In this example we had 10 crystals that contain nitrogen and wanted to find one with an electronic permittivity of 9.01, within 0.20. We calculated the electronic permittivity with PBE in Quantum ESPRESSO, one candidate at a time. We did not relax the structures in this step. They had already been relaxed with PBEsol.

We began by looking up the minimum direct gap of each candidate, which earlier calculations had already provided. These values are collected here.

```
candidate    structure  minimum direct gap (eV)
Al3BN4           P-43m                      3.4
ScBN2             P3m1                      2.0
Si3N4            Fd-3m                      3.4
GaAl3N4          P-43m                      3.4
GaAlN2           P-4m2                      2.9
Sc2InN3          P-3m1                      2.1
Si3N4           P6_3/m                      4.5
BN            wurtzite                      8.4
AlN        zinc blende                      4.1
ScInN2            R-3m                      2.6
```

Among crystals that contain nitrogen, a larger minimum direct gap had mostly gone together with a lower electronic permittivity in earlier results. This pattern helped us decide which candidate to try.

The first candidate was Sc2InN3, and its electronic permittivity came out as 9.36.

The last value was too high, so we looked for a larger minimum direct gap. With 2.6 eV, ScInN2 fit, and it gave 8.97.

This crystal met the target of 9.01 within the tolerance, so we stopped.